# The strain along [010] under uniaxial stress required for a prescribed uniaxial stress in Fe5CoNiPt (P4/mmm)

For Fe5CoNiPt (P4/mmm), I determine with PBEsol calculations in GPAW the strain along [010] under uniaxial stress at which the uniaxial stress comes to 0.362 GPa within 0.080 GPa. Only the settings -1.6, -0.8, +0.8 and +1.6 % could be computed, so the answer has to be chosen from among them.

At -0.8 %, the first calculation yields -0.394 GPa. At this point my result was too low. It is known that more stretching needs more tensile stress, so the next setting I chose was +0.8 %, and it yielded 0.418 GPa. The result agrees with 0.362 GPa within the tolerance, which concluded the search. In total I made two runs. An interpolation between the runs places exactly 0.362 GPa near +0.690 %.